Goal: a maximum zone-centre phonon frequency without LO shift of 601.1 cm⁻¹, within 20.0 cm⁻¹, among 11 crystals that contain scandium. Candidates are run singly with r2SCAN in VASP.

Earlier calculations give the volume per atom for each candidate:

| candidate | volume per atom (Å³) |
|---|---|
| ScB2 (P6/mmm) | 10.10 |
| Sc2InN3 (P-3m1) | 11.87 |
| Sc2GaN3 (I4/mmm) | 10.90 |
| ScInSn (half-Heusler) | 27.16 |
| ScAl2N3 (Immm) | 9.40 |
| Sc4AlN5 (I4/m) | 10.89 |
| Sc2AlInN4 (C2/m) | 11.00 |
| Sc3AlN4 (Pmmm) | 10.74 |
| ScPt2Sn (Heusler) | 17.79 |
| ScPtSb (half-Heusler) | 21.40 |
| YScInN3 (P3m1) | 12.91 |

Earlier results for crystals that contain scandium show that those with a larger volume per atom mostly have a lower maximum zone-centre phonon frequency without LO shift. This guides the choice of the next candidate.

The first candidate is Sc2GaN3, with a maximum zone-centre phonon frequency without LO shift of 674.1 cm⁻¹.

The value is too high. Sc2InN3, whose volume per atom is larger at 11.87 Å³, gives 631.8 cm⁻¹.

To bring the value down, YScInN3 (volume per atom 12.91 Å³, so larger) is tried: 604.1 cm⁻¹.

That meets the target within the tolerance. This crystal is the one sought, and the search ends here.